ZnBeTe2 (I-42d): adjusting thickness of a film with (110) faces to reach a chosen mean nearest-neighbour distance

We look for the thickness of a film with (110) faces that gives ZnBeTe2 (I-42d) a mean nearest-neighbour distance of 2.440 Å, to within 0.002 Å, using HSE06 in the unnamed code. We can run the calculations only at 4.1, 6.2, 8.3 and 10.3 Å.

We begin with 8.3 Å, which yields 2.454 Å. That is too high, and one run does not show which way to go. A second run at 10.3 Å gives 2.462 Å.

Wrong direction. The next run at 6.2 Å, on the opposite side, gives 2.439 Å. This meets the target of 2.440 Å, so no further runs are needed.

The following table collects the runs above in chronological order.

```
thickness (Å),mean nearest-neighbour distance (Å)
8.3,2.454
10.3,2.462
6.2,2.439
```